**Tuning the minimum direct gap of ZnSiAs2 (I-42d) by biaxial strain in the (110) plane**

Which biaxial strain in the (110) plane gives ZnSiAs2 (I-42d) a minimum direct gap of 0.928 eV, within 0.020 eV? Runs with PBEsol+D3(BJ) in SIESTA are used to find it. The crystal structures were relaxed with HSE06 before these calculations. Runs are available only at -3.6, -2.4, -1.2 and 0 %.

Run one is at 0 % and gives 1.194 eV. The starting setting was the most extreme one available. Its value exceeded the target. Settings on the far side do not exist, so the search moved the other way. With −1.2 %, the value is 1.108 eV. A straight line through the last two runs reaches the target at about −3.7 %. The nearest available setting is −3.6 %. It gives 0.716 eV. A linear estimate from the last two runs puts the target near −2.3 %. The closest setting is −2.4 %, which gives 0.929 eV. This is within the tolerance of the target, so the search stops.